The aim is to find the thickness of a film with (001) faces at which BaO (rock salt) has a band gap of 3.344 eV, within 0.004 eV. The runs were made with HSE06@PBE in GPAW 26.7.0. Before these calculations, the structures were relaxed with PBEsol. For this question the available settings are 8.4, 11.2, 14 and 16.8 Å. No other values can be computed.

At 11.2 Å, the first run yields 3.298 eV. The value is too low, but one run alone does not show the direction. A run at 16.8 Å follows and gives 3.351 eV. Between 11.2 Å and 16.8 Å the value passes the target, so 14 Å is tried next and gives 3.342 eV. Since this falls within the tolerance, the search is complete after three runs.

The table below lists every run described above, in the order in which it was made.

| thickness (Å) | band gap (eV) |
|---|---|
| 11.2 | 3.298 |
| 16.8 | 3.351 |
| 14 | 3.342 |